For TiNbGe2 (Cmmm), the question is what pressure gives a volume per atom of 15.845 Å³, within 0.050 Å³. Runs at different settings were calculated in VASP 6.6.1 with r2SCAN. No settings other than 0, 2.5, 5, 7.5 and 10 GPa can be used in the calculations.

The value at 0 GPa, the first setting tried, is 16.401 Å³. Because pressure lowers the volume per atom, and the value at this point is too high, it makes sense to move to 5 GPa. This run gave 15.851 Å³. With this value inside the tolerance, the search is finished.